# A search among crystals of space group Amm2 for a given transverse speed of sound

The search covers 11 crystals of space group Amm2. The goal is a transverse speed of sound of 2.6 km/s, within 0.1 km/s. Each candidate is calculated in turn with PET-OMat-S+D3(BJ) in UPET. Earlier calculations give the volume per atom for each candidate. They are listed below.

```
candidate     volume per atom (Å³)
GaBAsN                      16.528
InBAsN                      19.555
In2IBr                      33.790
Al4AsP3                     20.849
Si3Ge4Pb                    23.622
Mg2CdHgSeS3                 24.679
ZnCd3Se3S                   26.202
AlGaIn2Sb3As                30.161
AlIn3Sb2P2                  28.525
Al4P3N                      17.357
In4SbAsP2                   28.580
```

The candidates are crystals of space group Amm2. In earlier results for such crystals, a larger volume per atom mostly went with a lower transverse speed of sound. This rule guides the search. The search starts with InBAsN. The result is 2.0 km/s. Since this falls short of the target, the search moves to a smaller volume per atom. GaBAsN has 16.528 Å³ and gives 2.5 km/s. This is the crystal sought. The search took two runs.